I ran PBEsol in VASP to find the pressure at which SiS2 (P3_221) reaches a maximum zone-centre phonon frequency without LO shift of 554 cm⁻¹. The tolerance was 1 cm⁻¹. I can only run it at 0, 1.5, 3 and 4.5 GPa.

At 0 GPa, the first result is 534 cm⁻¹. My first run sat at the very end of the available settings. Its value came out too low. So the search can only move in one direction. I ran 3 GPa next. The result is 548 cm⁻¹. A straight line through the last two runs reaches the target at about 4.3 GPa. The nearest available setting is 4.5 GPa, which gives 554 cm⁻¹. So the answer is 4.5 GPa, where the result is 554 cm⁻¹. The search took three runs.